Using PBEsol in Quantum ESPRESSO 7.5, we calculate the work function of one candidate after another from 11 films with (0001) faces until one comes within 0.030 eV of 4.315 eV. The following table shows the mean nearest-neighbour distance of the candidates, as found in earlier calculations.

```
candidate,crystal structure,film,mean nearest-neighbour distance (Å)
Zr(0001),–,"13 Å, Zr at the surface",3.050
TlMo3Te3(0001),P6_3/m,4.6 Å,2.740
Co3Ru(0001),P6_3/mmc,8.0 Å,2.438
AlP(0001),R-3m,19.7 Å,2.319
Ti(0001),P6/mmm,14.9 Å,2.637
CoRu(0001),–,"8 Å, Co at the surface",2.500
IrRu2(0001),CdI2 type,6.6 Å,2.636
InCu3O2(0001),R-3m,9.8 Å,1.917
Al2In(0001),–,"8 Å, Al at the surface",3.044
Tc(0001),hcp,13.2 Å,2.586
CoNi2(0001),P-3m1,18.0 Å,2.432
```

Within films with (0001) faces, earlier calculations suggest that a larger mean nearest-neighbour distance usually comes with a smaller work function. That tendency guides which candidate is tried next.

First, Co3Ru(0001) is calculated, giving 5.142 eV.

Since the value exceeds the target, the next candidate should have a larger mean nearest-neighbour distance. This is Al2In(0001), at 3.044 Å, which yields 4.445 eV.

As the result lies above the target, the next choice is Zr(0001), with a larger mean nearest-neighbour distance of 3.050 Å. It gives 4.308 eV.

This crystal meets the requirement, and the search is complete.